## Screening crystals of space group Pm-3m that contain selenium for a target density

This search goes through 12 crystals of space group Pm-3m that contain selenium one at a time, calculating the density with r2SCAN in GPAW 26.7.0, until one reaches 4.59 g/cm³ within 0.20 g/cm³. Each candidate's mean atomic mass is already on hand and is given in the table below.

```
candidate	mean atomic mass (u)
Sr4SeS3	65.7
Cd4TeSe3	101.8
Li8SeS3	19.2
Mg3ZnSe4	56.8
Sn4Se3S	93.0
Ca4TeSe3	65.6
Li8Se3S	27.0
Pb4TeSe3	149.2
Ca3MgSe4	57.6
Pb4Te3Se	161.3
Zn4TeSe3	78.3
Li3TlSe3	66.0
```

For crystals of space group Pm-3m that contain selenium, earlier data show a higher density mostly accompanying a higher mean atomic mass. That trend informs which candidate comes next.

We begin with Ca3MgSe4. Its density is calculated as 3.83 g/cm³.

The value falls short, so we pick Zn4TeSe3, with a higher mean atomic mass of 78.3 u. Result: 6.49 g/cm³.

Linear estimate from the last two results: a mean atomic mass of about 63.5 u. The closest remaining candidate is Ca4TeSe3, at 65.6 u, which gives 3.90 g/cm³.

By a linear estimate the target sits at a mean atomic mass of about 69.0 u, so the next candidate is Li3TlSe3, with 66.0 u, the nearest of those left. Result: 4.47 g/cm³.

This crystal is the one sought, and the search ends.